**Work function across films with (10-10) faces that contain silicon and the search for a target value**

Which of these 12 films with (10-10) faces that contain silicon has a work function of 4.97 eV, within 0.05 eV? To find out, I calculate the work function for one candidate at a time with PBEsol in the unnamed plane-wave code. We already have the mean nearest-neighbour distance of each candidate from earlier calculations. I have listed them here:

| candidate | crystal structure | film | mean nearest-neighbour distance (Å) |
|---|---|---|---|
| Ti2ReWSi2(10-10) | – | 8 Å, W at the surface | 2.487 |
| Rh7Si2Pb5(10-10) | – | 11 Å, Si at the surface | 2.537 |
| Ti2ReMoSi2(10-10) | – | 8 Å, Mo at the surface | 2.479 |
| Pt2Si(10-10) | P-62m | 16.9 Å | 2.411 |
| MnAl2Si(10-10) | P6_3/mmc | 10.3 Å | 2.444 |
| Sc2CdCu3Si3(10-10) | – | 11 Å, Cd at the surface | 2.520 |
| Zr3Ti3SiGe2(10-10) | P-62m | 12.1 Å | 2.638 |
| TiReSi(10-10) | – | 8 Å, Re at the surface | 2.477 |
| CoNiSi4(10-10) | R-3m | 6.5 Å | 2.270 |
| MgSc2Cu3Si3(10-10) | – | 11 Å, Mg at the surface | 2.525 |
| LiSc2Cu3Si3(10-10) | – | 11 Å, Li at the surface | 2.497 |
| Pd2Si(10-10) | P-62m | 16.8 Å | 2.426 |

For films with (10-10) faces that contain silicon, earlier results suggest that the mean nearest-neighbour distance and the work function mostly move in opposite directions: a larger mean nearest-neighbour distance tends to mean a smaller work function. I chose the candidates with this in mind.

The first candidate was Rh7Si2Pb5(10-10), with a work function of 4.27 eV. The result lies below the target. The next candidate was Pt2Si(10-10), with a smaller mean nearest-neighbour distance of 2.411 Å, and it gave 5.21 eV. The linear estimate from the last two results is a mean nearest-neighbour distance of about 2.443 Å. The remaining candidate nearest to that is MnAl2Si(10-10), at 2.444 Å, and it gave 4.51 eV. From the two latest results, a straight line suggests a mean nearest-neighbour distance of roughly 2.422 Å. Among the remaining candidates, Pd2Si(10-10) is closest with 2.426 Å. Its result was 4.81 eV. The short version is that the search found nothing. Its guiding rule and the values we have so far point to a mean nearest-neighbour distance between 2.411 Å and 2.426 Å for the crystal we are after. Among the candidates still untried, none has a value in that interval. Of everything we computed, Pd2Si(10-10) was nearest, at 4.81 eV.